Which of 15 crystals of space group R-3m reaches a maximum zone-centre phonon frequency without LO shift of 471.40 cm⁻¹? A deviation of up to 30.00 cm⁻¹ is accepted. The candidates are calculated one after the other, using LDA in VASP. Earlier calculations give the mean nearest-neighbour distance for every candidate. The table lists them.

| candidate | mean nearest-neighbour distance (Å) |
|---|---|
| Na2CdSe2O6 | 1.88 |
| SiC | 1.74 |
| SrHfN2 | 2.32 |
| CsYTe2 | 3.21 |
| InCuO2 | 1.89 |
| Hg2SeS | 2.75 |
| RbKSn2O3 | 2.29 |
| HfWC2 | 2.20 |
| AlCuO2 | 1.85 |
| SiSn | 2.46 |
| Ba2PCl | 3.16 |
| Zn2SeS | 2.53 |
| NaCoO2 | 2.00 |
| GaCuO2 | 1.86 |
| Rb2CdSe2O6 | 1.97 |

Guide for the search: earlier results for crystals of space group R-3m. In these, the maximum zone-centre phonon frequency without LO shift is mostly lower where the mean nearest-neighbour distance is larger.

1. Run 1: SrHfN2. Result: 618.27 cm⁻¹.
2. The value lies above the target. So the next candidate should have a larger mean nearest-neighbour distance. Zn2SeS is chosen, at 2.53 Å. Its result is 243.69 cm⁻¹.
3. A straight line through the last two results puts the target at a mean nearest-neighbour distance of about 2.40 Å. Among those left, SiSn comes nearest, at 2.46 Å. It gives 450.42 cm⁻¹.

The condition is fulfilled by this crystal. No further candidates are examined.